Our question concerns Cd4Hg2Se5S (Cm): which share of Hg replaced by Zn yields a volume per atom of 26.414 Å³ within 0.090 Å³? We proceed by running Stillinger-Weber calculations in LAMMPS 22 Jul 2025. Calculations are available only at 0, 25, 50, 75 and 100 %, so the answer has to be one of these settings.

The first run, at 100 %, gives 25.481 Å³.

Starting from the end of the range gave a value that was too low. That leaves settings on one side only. With 50 % the result is 26.406 Å³.

That is close enough to 26.414 Å³, and the search stops after two runs.